# Which biaxial strain in the (11-20) plane brings Re (hcp) to the wanted density?

We calculate the density of Re (hcp) with EAM in LAMMPS 22 Jul 2025 at several values of the biaxial strain in the (11-20) plane, and stop when it reaches 20.256 g/cm³ within 0.040 g/cm³. At present the workflow accepts just the settings 0, +1, +2 and +3 %.

We begin with a run at 0 %, which gives 21.022 g/cm³. The current value is too high, and stretching a crystal usually lowers its density. The next run therefore uses +2 % and returns 20.534 g/cm³. The last two runs define a straight line that meets the target at roughly +3.1 %. We take +3 %, the nearest available setting, and obtain 20.280 g/cm³. This is within the tolerance, so the search ends.